Finding a match for a specified mean nearest-neighbour distance among crystals that contain zirconium

We searched among 14 crystals that contain zirconium for one with a mean nearest-neighbour distance of 2.127 Å, within 0.030 Å, calculating the mean nearest-neighbour distance with optB88-vdW in SIESTA for one candidate at a time. Each candidate's mean atomic mass was known beforehand and is given in the table below.

| candidate | structure | mean atomic mass (u) |
|---|---|---|
| BaSrZrHfO6 | Pmmm | 59.07 |
| ZrNbTe2S2 | P-6m2 | 83.91 |
| Sr2ZrTiO6 | P4/mcc | 41.03 |
| ZrS2 | P6_3mc | 51.78 |
| Ba2ZrSnO6 | Fm-3m | 58.06 |
| ZrO2 | P4_2/mnm | 41.07 |
| ZrHfC2 | P4/mmm | 73.43 |
| ZrNbGe2O6 | Pmm2 | 42.54 |
| ZrHfGe2O8 | I-4 | 45.25 |
| ZrTi2TaSi4 | Cmmm | 60.03 |
| ZrIr3 | Cu3Au type | 166.97 |
| SrLiZrNbO6 | F-43m | 37.47 |
| Zr3HfAlN3 | P-6m2 | 65.15 |
| ZrHf4N5 | I4/m | 87.52 |

Among crystals that contain zirconium, earlier results indicate that a higher mean atomic mass is mostly accompanied by a larger mean nearest-neighbour distance. This relation was used to select the next candidate. The search started with Ba2ZrSnO6, whose mean nearest-neighbour distance comes out as 2.275 Å. This is above the target, so we turned to a crystal with a lower mean atomic mass, namely Sr2ZrTiO6 (41.03 u), which gives 2.128 Å. This candidate is accordingly the crystal in question, which brought the search to an end.